At which pressure does the elastic constant C33 of LaC2 (I4/mmm) come to 502.1 GPa, within 6.0 GPa? This was determined from PBEsol calculations performed in VASP. Runs are available at 0, 2.5, 5, 7.5 and 10 GPa and at no other settings.

The search started at 7.5 GPa, where the value obtained was 471.5 GPa. The result lies below the target. To establish the trend, a second point was calculated at 10 GPa, giving 500.3 GPa. With this value inside the tolerance, the search was concluded.